### Choosing the biaxial strain in its plane that gives BN (single layer) a target ionisation energy

We search for the biaxial strain in its plane that gives BN (single layer) an ionisation energy of 5.95 eV within 0.01 eV. The ionisation energy is calculated with PBEsol in VASP. Only the settings 0, +0.8, +1.6 and +2.4 % are available for calculation.

The search starts at 0 %, which gives 5.89 eV. At the starting setting, which lies at one end of the range, the value came out too low. All remaining candidates lie on one side of this setting. Of these, +0.8 % was run next. Its result is 5.92 eV. Drawing a straight line through the last two runs gives about +1.60 %. At +1.6 %, the nearest available setting, the result is 5.95 eV. The target is met within the tolerance. The search ends with this run.

The following table gives every run described above, in the order of execution.

```
strain (%)  ionisation energy (eV)
0                             5.89
0.8                           5.92
1.6                           5.95
```